Search among crystals that contain silicon for a target maximum instantaneous d-shell moment

We look for a crystal among 12 crystals that contain silicon with a maximum instantaneous d-shell moment of 1.666 μB, to within 0.030 μB. Each run covers one candidate, with PBEsol+DMFT in w2dynamics 1.1.5 on the bands of Quantum ESPRESSO 7.5. Structures come from an earlier relaxation with r2SCAN. The calculations assume a paramagnet at 600 K. The table lists the maximum lasting d-shell moment of each candidate as obtained in earlier calculations.

```
candidate     structure  max. lasting moment of a d shell (μB)
MoSiC2              R3m                                  0.168
VWSi2C4            P3m1                                  0.076
TaPdSi            P-62m                                  0.026
TiTaSi2C4          P3m1                                  0.034
HfTiWSi6             P2                                  0.000
VSi2               Fddd                                  0.186
WMoSiC             Pmm2                                  0.095
NiIrSi2          Pmc2_1                                  0.024
Zr3Ti3SiGe2       P-62m                                  0.139
TiTa2Si6           C222                                  0.052
Ti2V2Si4As3P       I4mm                                  0.134
W2MoSi6            Fmmm                                  0.000
```

For crystals that contain silicon, earlier results link a larger maximum lasting d-shell moment mostly to a larger maximum instantaneous d-shell moment. The next candidate is chosen accordingly.

Run 1, WMoSiC: 1.724 μB.

Since the value is too high, we pick TiTa2Si6, whose maximum lasting d-shell moment is smaller at 0.052 μB. The result is 1.627 μB.

The last two results, joined by a straight line, point to a maximum lasting d-shell moment near 0.069 μB. Among those left, VWSi2C4 at 0.076 μB is closest, and it gives 1.675 μB.

This is the crystal that was looked for, and the search ends.